The goal is a volume per atom of 11.188 Å³ for LaV2AgO6 (P4/mmm), within 0.020 Å³. We look for the pressure that gives it. The runs use PBE in VASP. There are runs at 0, 2, 4 and 8 GPa. Those are the only settings we can use.

The search begins at 8 GPa, which gives 10.956 Å³. Right now we are too low. From physics, pressure lowers the volume per atom. So the next run should use 2 GPa. That run gives 11.301 Å³.

A linear estimate from the last two points puts the target near 4.0 GPa. We run at 4 GPa, the closest available setting. That gives 11.186 Å³. That result falls inside the tolerance. The search ends here, with three runs in total.